### Finding the share of Nb replaced by Zr that gives Ta3Nb3Sn2 (Pmm2) the density we want

At what share of Nb replaced by Zr does the density of Ta3Nb3Sn2 (Pmm2) reach 11.0 g/cm³, to within 0.1 g/cm³? In this example we answer that question with PBEsol calculations in VASP. We are limited to a fixed set of settings here, namely 0, 33.3, 66.7 and 100 %, so no other values can be chosen.

At 0 %, the first run comes out at 12.1 g/cm³.

Our first run sat at one end of the range of settings, and the value it gave was too high. The only way forward is towards the other end, so we try 33.3 % next and obtain 11.7 g/cm³.

A linear estimate from the last two runs points to about 92 %. The nearest setting we can use is 100 %, and it gives 11.1 g/cm³.

That meets the target: at 100 % the value is 11.1 g/cm³.